## Finding the biaxial strain in the (001) plane that gives Si3Ge3N8 (Pm) a chosen band gap

For Si3Ge3N8 (Pm) I look for the biaxial strain in the (001) plane at which the band gap comes to 3.24 eV, within 0.02 eV, using PBE calculations in GPAW. Runs are possible at -2.4, -1.2, 0, +1.2 and +2.4 %, and at no other settings.

To start, I take 0 % and get 3.11 eV. So far the result is too low, but one point alone does not show the direction. At +1.2 % I obtain 2.94 eV. If the value changed linearly, the target would be reached at about -0.9 %. The closest available setting is -1.2 %. It gives 3.24 eV. This is close enough to the target of 3.24 eV, and the search ends after three runs.